### Setting the maximum zone-centre phonon frequency without LO shift of NbN (WC type): a search over biaxial strain in the (11-20) plane

Search over biaxial strain in the (11-20) plane for NbN (WC type). Goal: maximum zone-centre phonon frequency without LO shift 553 cm⁻¹ ± 2 cm⁻¹. Each run uses SevenNet-l3i5 in SevenNet. Runs are available only at -0.75, 0, +0.75 and +1.5 %.

Run 1 at 0 % yields 540 cm⁻¹.
The result falls short of the target, but one point does not fix the direction. Second run at +0.75 %: 526 cm⁻¹.
A straight line through the last two runs reaches the target at about -0.70 %. The nearest available setting, -0.75 %, gives 554 cm⁻¹.
The result lies within tolerance. Total: three runs.